Finding the pressure that gives MgHgS2 (P-4m2) a set minimum direct gap

Target: a minimum direct gap of 2.906 eV for MgHgS2 (P-4m2), within 0.009 eV. Calculations with PBE0@PBE in GPAW 26.7.0 search over pressure. All crystal structures had first been relaxed with PBEsol. Runs can be made at 0, 1, 2 and 4 GPa and at no other settings.

Starting at 4 GPa gives 2.997 eV. The first run used the extreme setting and gave a value that is too high, so only settings on one side remain. The next is 1 GPa, which gives 2.864 eV. A linear estimate from the last two runs puts the target near 1.9 GPa. The closest setting, 2 GPa, yields 2.911 eV. That is close enough to 2.906 eV, within tolerance, so no further run is made.

The table below lists each run in the order it was made.

```
pressure (GPa)  minimum direct gap (eV)
4                                 2.997
1                                 2.864
2                                 2.911
```